Using LAMMPS 22 Jul 2025 with rigid-ion Morse, we searched for the strain along [001] under uniaxial stress that brought the transverse strain of Mg3Zn2O5 (C2/m) to 0.8 %, within a tolerance of 0.1 %. Only the settings -3, -1.5, +1.5 and +3 % were available for the calculations.

At +3 %, the initial run resulted in -0.6 %.

Because a crystal that is stretched in one direction usually shrinks across it and the last result was too low, the search proceeded to -1.5 %. This run gave 0.4 %.

Drawing a straight line through the last two points gave an estimate of about -3.3 %. The nearest available setting was -3 %, which gave 0.8 %.

This value fell within the tolerance, so the search was concluded after three runs.